### Screening of crystals that contain tin for a prescribed effective hole mass

The search covers 12 crystals that contain tin, with a target effective hole mass of 0.63 mₑ and a tolerance of 0.05 mₑ. Calculations are made with HSE06 in VASP 6.6.1, one candidate at a time.

From previous calculations, the minimum direct gap is available for each candidate. These values are given below.

```
candidate              minimum direct gap (eV)
SnO2 (Pa-3)                              2.758
Zn4SiSn3P8 (C2)                          2.081
TaIrSn (half-Heusler)                    2.353
SnS2 (I-42d)                             3.142
ZnSnAsP (I2_12_12_1)                     1.179
CdAg2SnTe4 (I-42m)                       0.614
SiGe2SnO8 (Immm)                         4.177
Cd2SiSnP4 (I-4)                          2.021
Cu2HgSnSe4 (I-4)                         0.428
Li2CdSnS4 (I-42m)                        3.054
ScTaSn2O6 (Fm-3m)                        2.767
Ca2SnO4 (I4/mmm)                         5.056
```

In choosing among the candidates, use is made of the observation that, for crystals that contain tin, a larger minimum direct gap mostly goes with a larger effective hole mass.

SnO2 is calculated first, giving 1.82 mₑ.

The result is too high. Cu2HgSnSe4, whose minimum direct gap is smaller at 0.428 eV, follows and gives 0.14 mₑ.

A straight line through the last two points meets the target at a minimum direct gap of about 1.108 eV. The nearest remaining crystal is ZnSnAsP (1.179 eV), which gives 0.15 mₑ.

The result is too low. TaIrSn, whose minimum direct gap is larger at 2.353 eV, follows and gives 0.64 mₑ.

The crystal sought is thus identified after four runs.